**Finding the biaxial strain in the (0001) plane at which CdS (wurtzite) reaches a given maximum zone-centre phonon frequency without LO shift**

Using LAMMPS 22 Jul 2025 and Stillinger-Weber, we sought the biaxial strain in the (0001) plane at which the maximum zone-centre phonon frequency without LO shift of CdS (wurtzite) comes to 368.4 cm⁻¹, with a tolerance of 0.8 cm⁻¹. Runs are available only at 0, +1, +2 and +3 %.

A first calculation at 0 % yields 383.0 cm⁻¹. Since the first run was already at an end of the range and came out too high, all remaining settings lie on one side. +1 % is next and gives 378.1 cm⁻¹.

From a straight line through the last two runs, the estimate is +3.0 %. The run at +3 %, nearest to it, gives 367.9 cm⁻¹. This lies close enough to the target of 368.4 cm⁻¹, and the search is complete after three runs.